**Tuning the mean nearest-neighbour distance of SrCd2As2 (P-3m1) by biaxial strain in the (0001) plane**

For SrCd2As2 (P-3m1), we search for the biaxial strain in the (0001) plane that gives a mean nearest-neighbour distance of 2.776 Å within 0.004 Å. The runs use PET-MAD-S 1.6 in UPET 0.3.1. Calculations are available only at -2.4, -1.2, 0, +1.2 and +2.4 %.

At +2.4 %, the result is 2.863 Å.

The value so far is too high. Since stretching a crystal usually moves its atoms apart, the next run uses +1.2 %. It gives 2.840 Å.

A straight line through the last two points meets the target near −2.1 %. We take −2.4 %, the nearest setting, which gives 2.775 Å.

The tolerance is met, and the search ends here.

The following table gives every run in sequence.

| strain (%) | mean nearest-neighbour distance (Å) |
|---|---|
| 2.4 | 2.863 |
| 1.2 | 2.840 |
| −2.4 | 2.775 |